For Sb2Se3 (Pnma), we seek the biaxial strain in the (100) plane giving a density of 5.918 g/cm³, with a tolerance of 0.010 g/cm³, from PET-OMat-S+D3(BJ) calculations carried out in UPET 0.3.1. Calculations are available only at 0, +0.75, +1.5 and +2.25 %.

Starting at 0 %, we obtain 6.045 g/cm³.

It is known that stretching a crystal usually lowers its density. As the result was too high, the search moved to +0.75 % and obtained 5.993 g/cm³.

A straight line through the last two runs reaches the target at about +1.83 %. The nearest available setting, +1.5 %, gives 5.940 g/cm³.

The last step went the right way, yet not far enough. A further run at +2.25 % gives 5.886 g/cm³.

The target of 5.918 g/cm³ lies between the results for +1.5 % and +2.25 %, which are neighbouring settings, but neither is within the tolerance. The closer one is +1.5 %, with 5.940 g/cm³. Linear interpolation between the two reaches the target at about +1.81 %.

The table below lists every run described above, in chronological order.

```json
[
  {"strain (%)": 0, "density (g/cm³)": 6.045},
  {"strain (%)": 0.75, "density (g/cm³)": 5.993},
  {"strain (%)": 1.5, "density (g/cm³)": 5.940},
  {"strain (%)": 2.25, "density (g/cm³)": 5.886}
]
```